**Crystals that contain bismuth: matching a target Young's modulus**

The task is to find which of 13 crystals that contain bismuth has a Young's modulus of 50 GPa, within 5 GPa. The Young's modulus is calculated for one candidate at a time, with PBEsol in SIESTA.

The table below shows the mean nearest-neighbour distance for each candidate. These values come from earlier calculations.

```
candidate,structure,mean nearest-neighbour distance (Å)
Al2BiAs,P-4m2,2.576
Li9BiSb2,Immm,2.827
NaBiSe2,R-3m,2.975
BiO2,fluorite,2.379
Li3Bi,P6_3/mmc,2.760
Sc3BiO6,R3,2.091
MgGeBi2,I-42d,2.794
Pd3Bi2Te2,R-3m,2.764
Bi4PBrO4,C2/m,2.450
Zn2PbBi,Pm,2.792
BiF3,ReO3 type,2.279
Ba2YBiO6,Fm-3m,2.312
ScBi,rock salt,2.981
```

Among crystals that contain bismuth, a larger mean nearest-neighbour distance mostly goes with a lower Young's modulus. Earlier results show this. The choice of candidate follows from it. The opening candidate is BiF3, with a result of 61 GPa. Too high. The next pick is BiO2, whose mean nearest-neighbour distance is larger, at 2.379 Å. The result is 132 GPa. The value for BiO2 lies further off than before. Other things besides the mean nearest-neighbour distance matter. The search proceeds. Since the result lies above the target, the next candidate should have a larger mean nearest-neighbour distance. The choice is MgGeBi2 (2.794 Å), giving 31 GPa. Drawn straight through the last two results, the line meets the target near 2.716 Å in mean nearest-neighbour distance. Li3Bi comes nearest of the rest, at 2.760 Å. The value is 50 GPa. Li3Bi gives 50 GPa. That meets the target of 50 GPa. The search took four runs.